The question is at which strain along [100] under uniaxial stress the uniaxial stress of IrO2 (rutile) reaches −0.924 GPa, within 0.200 GPa. Calculations with r2SCAN in the unnamed plane-wave code provide the answer. Only the settings -2, -1, +1 and +2 % can be examined, as the runs are restricted to these values.

The first calculation, at −2 %, gives −1.992 GPa. Because more stretching needs more tensile stress, a result that is too low points to the side of the range where −1 % lies, and the run at that setting gave −1.014 GPa. That result falls within the tolerance, which brought the search to an end.